This search goes through 12 crystals of three elements to find one with a density of 8.79 g/cm³, within 0.30 g/cm³. The density is calculated for one candidate at a time, using SCAN in VASP 6.6.1. For each candidate the mean atomic mass is already available:

| candidate | structure | mean atomic mass (u) |
|---|---|---|
| ScAuGe | half-Heusler | 104.9 |
| Ca3ZnO | Pm-3m | 40.3 |
| TlReS4 | I4_1/amd | 86.5 |
| ScPt3B | Pm-3m | 128.2 |
| LaScO3 | R-3c | 46.4 |
| EuSnN2 | P3m1 | 74.7 |
| GeSn2Pb | Pmm2 | 129.3 |
| AlGaRu2 | Heusler | 74.7 |
| ZrPtGe2 | Pmn2_1 | 107.9 |
| In3Sb2P | Imm2 | 103.2 |
| LaTeCl | P4/nmm | 100.7 |
| Al2AsN | P3m1 | 35.7 |

Among crystals of three elements, a higher mean atomic mass has mostly gone together with a higher density in earlier results, which helps guide the choice here. First up is Al2AsN, with a density of 3.74 g/cm³. That is too low, so we pick a crystal with a higher mean atomic mass next: TlReS4, whose mean atomic mass is 86.5 u. It gives 4.82 g/cm³. Since that falls short, we go for a higher mean atomic mass. ScPt3B, with a mean atomic mass of 128.2 u, gives 14.48 g/cm³. A linear estimate based on the last two results lands at a mean atomic mass of about 103.6 u. The nearest remaining candidate, In3Sb2P (103.2 u), gives 5.47 g/cm³. Drawing a straight line through the last two points, the target should be near a mean atomic mass of 112.4 u. We take ZrPtGe2 (107.9 u), the nearest one left, and get 10.22 g/cm³. That is too high. The next candidate, ScAuGe, has a lower mean atomic mass (104.9 u) and gives 8.79 g/cm³. The result falls inside the tolerance, so this crystal is the one we were after.